**Search among crystals that contain calcium for a crystal with a set shear modulus**

The question addressed is which of 10 crystals that contain calcium has a shear modulus of 35.7 GPa, within 2.0 GPa. The shear modulus is calculated one candidate at a time with SevenNet-l3i5 in SevenNet 0.13.0.

The formation energy of each candidate, as known from earlier calculations, is listed in the following table.

| candidate | structure | formation energy (eV/atom) |
|---|---|---|
| Ca2TiRuO6 | P4/mmm | -2.380 |
| Ca4ZrO6 | R-3c | -2.972 |
| Ca4TaPS8 | C2/m | -1.263 |
| SrCa2N2 | P-3m1 | -0.692 |
| Ca3TiP2C | P-6m2 | -0.480 |
| CaMg2Bi2 | P-3m1 | -0.521 |
| CaTaO3 | cubic perovskite | -2.763 |
| Ca2TaBiO6 | P2_1/c | -2.462 |
| Ca9Ge2SnO3 | P-3m1 | -1.587 |
| SrCa3O4 | R-3m | -2.882 |

In choosing candidates, use is made of earlier results for crystals that contain calcium, in which a lower shear modulus was mostly found where the formation energy was higher.

A first calculation was made for Ca3TiP2C, giving 16.4 GPa. The value is too low. The search moves to a lower formation energy. For Ca9Ge2SnO3, with -1.587 eV/atom, the result is 34.7 GPa. This is the crystal that was looked for, and no further candidates are examined. In total, two runs were required.